The goal is a density of states near the Fermi level of 0.33 states/eV per atom, within 0.01 states/eV per atom, found among 8 crystals of space group P4/mmm. The density of states near the Fermi level of each candidate is calculated in turn with PBE+U in VASP. The candidates and their known mean atomic mass are as follows.

| candidate | mean atomic mass (u) |
|---|---|
| TiTaPb2O6 | 73.9 |
| LaPd2As2 | 100.3 |
| Sr2TiTaO6 | 50.0 |
| KPd2As2 | 80.4 |
| Ba2TiTaO6 | 59.9 |
| BaPd2As2 | 100.0 |
| SrPd2As2 | 90.1 |
| Ca2TiTaO6 | 40.5 |

Earlier results for crystals of space group P4/mmm show that those with a higher mean atomic mass mostly have a higher density of states near the Fermi level. We use this to choose the next candidate.

1. We start with SrPd2As2 and get 0.41 states/eV per atom.
2. That is above the target. A crystal with a lower mean atomic mass should help, so TiTaPb2O6 (73.9 u) is next, giving 0.33 states/eV per atom.

This is the crystal we were looking for, so the search stops here.